The question addressed here is at which share of N replaced by C the volume per atom of ZrN (rock salt) comes to 12.51 Å³, allowing a deviation of 0.05 Å³. Calculations with PBEsol, run in VASP, are used to answer it. Runs can be carried out at 0, 25, 50, 75 and 100 % and at no other settings.

The search begins at 0 %, where the result is 11.81 Å³. The search began at one end of the settings, where the result turned out too low. Only one direction was left open after that, and the following run, at 25 %, gave 12.03 Å³. According to a linear estimate based on the last two runs, the target is reached at about 80 %. The nearest available setting is 75 %, where the result is 12.51 Å³. This is within the tolerance of the target, so the search ended here after three runs.

The following table records each of the runs described above, kept in the order in which they were made.

| share replaced (%) | volume per atom (Å³) |
|---|---|
| 0 | 11.81 |
| 25 | 12.03 |
| 75 | 12.51 |